Density of GePb2C (P6_3mc) as a function of strain along [1-100] under uniaxial stress

At what strain along [1-100] under uniaxial stress is the density of GePb2C (P6_3mc) equal to 8.249 g/cm³, within 0.004 g/cm³? MACE-MPA-0 calculations in MACE 0.3.16 give the answer. The search is limited to 0, +1.2, +2.4 and +3.6 %, as runs at other settings are not possible.

The search starts at 0 %, with a result of 8.276 g/cm³. +2.4 % comes next, because stretching a crystal usually lowers its density and the value so far is too high. It gives 8.221 g/cm³. By a straight line through the last two points, the target lies at about +1.2 %. +1.2 % is the nearest setting and gives 8.249 g/cm³. This meets the target of 8.249 g/cm³ within the tolerance, and the search ends after three runs.

The table gives every run from this text in the order it was made.

| strain (%) | density (g/cm³) |
|---|---|
| 0 | 8.276 |
| 2.4 | 8.221 |
| 1.2 | 8.249 |